The aim is to find the share of Li replaced by Na at which Li2O (antifluorite) has a density of 2.28 g/cm³ (tolerance 0.02 g/cm³). Calculations were run with PBEsol in Quantum ESPRESSO. The available settings are limited to 0, 25, 62.5, 87.5 and 100 %.

A first calculation at 100 % returns 2.42 g/cm³. The first run used a setting at one end of the available range, and its value was too high. Only settings on one side therefore remain, and the next is 87.5 %, which gives 2.38 g/cm³. The last two runs, joined by a straight line, point to about 56 %. Taking the nearest available setting, 62.5 %, gives 2.28 g/cm³. The result falls within the tolerance, which completes the search.